The question was which of 9 crystals of space group P-6m2 has a degree of spin polarisation near the Fermi level of 44 %, within 3 %. I calculated the degree of spin polarisation near the Fermi level one candidate at a time with PBEsol in VASP. These calculations start from structures that had already been relaxed with PBE.

The mean atomic mass was already known for every candidate, as listed below.

```
candidate  mean atomic mass (u)
CoBC                       27.3
Fe3W3Sn2                  119.6
Mn6SnBi                    82.2
Mn2PbSb                   109.7
RuBC                       41.3
Mn2BiSb                   110.2
Fe2BiP                     87.9
Co3Cu5                     61.8
Mn2CdSb                    86.0
```

For crystals of space group P-6m2, previous results suggest that the mean atomic mass and the degree of spin polarisation near the Fermi level mostly move in opposite directions. Candidates with a higher mean atomic mass should therefore have a lower degree of spin polarisation near the Fermi level, and I chose on that basis.

I started with Mn2PbSb, which gave 12 %. That is too low, so the next candidate needed a lower mean atomic mass: Mn2CdSb, with 86.0 u. It gave 42 %. This one fits, and the search ended after two runs.